The aim was to find the biaxial strain in the (0001) plane at which the density of MoSiC2 (P6_3mc) reached 5.412 g/cm³, within 0.010 g/cm³. Calculations with MACE-MPA-0 in MACE were used to answer this. The workflow allowed runs at -2, -1, 0, +1 and +2 % and at no other settings.

The search began at 0 %, which gave 5.282 g/cm³.

Because stretching a crystal usually lowers its density, a result that was too low indicated which side to search next. The workflow ran -2 % and obtained 5.415 g/cm³.

The result lay close enough to the target of 5.412 g/cm³, so the search stopped here.